The search asks which of 9 gallium vacancies has a defect formation energy of 2.45 eV, within 0.06 eV. The defect formation energy is calculated with PET-MAD-S 1.6+D3(BJ) in UPET 0.3.1, one candidate at a time.

For each candidate, the outward shift of the neighbours is already available from earlier calculations and is collected in the table that follows.

| candidate | crystal structure | defect | mean outward shift of neighbours (Å) |
|---|---|---|---|
| Al2Ga2As3P | P-4m2 | Ga vacancy, +0.5% biaxial strain in the (001) plane, cell of 31 atoms | -0.161 |
| Ga2TeSe | P3m1 | Ga vacancy (site 5 of 8), cell of 47 atoms | -0.679 |
| GaIn3Se4 | P3m1 | Ga vacancy, cell of 31 atoms | -0.562 |
| Ga7Sb4As3 | Cm | Ga vacancy (site 4 of 7), cell of 27 atoms | -0.290 |
| GaAlSb2 | R3m | Ga vacancy, cell of 27 atoms | -0.296 |
| Ga4SeS3 | P3m1 | Ga vacancy (site 1 of 4), cell of 31 atoms | -0.634 |
| GaSb | zinc blende | Ga vacancy, cell of 31 atoms | -0.325 |
| Ga2In2Se3S | P3m1 | Ga vacancy (site 2 of 2), cell of 31 atoms | -0.586 |
| Sc3AlGa2N6 | C2/m | Ga vacancy, cell of 35 atoms | 0.121 |

For gallium vacancies, earlier results show that the outward shift of the neighbours and the defect formation energy mostly rise together, with a larger outward shift of the neighbours usually meaning a higher defect formation energy. This pattern guided which candidates were tried. A first calculation, for the Ga vacancy in GaIn3Se4, returns 2.33 eV. The result is too low. A crystal with a larger outward shift of the neighbours is chosen next, namely the Ga vacancy in GaSb, with -0.325 Å, and the calculation gives 2.26 eV. Contrary to the rule of thumb, the Ga vacancy in GaSb took the value further from the target. The outward shift of the neighbours evidently does not decide the outcome by itself, and the search goes on. To bring the value up, the search turns to the Ga vacancy in Ga7Sb4As3, which has a larger outward shift of the neighbours of -0.290 Å. Its result is 2.43 eV. This crystal is therefore the one the search was looking for, found after three runs.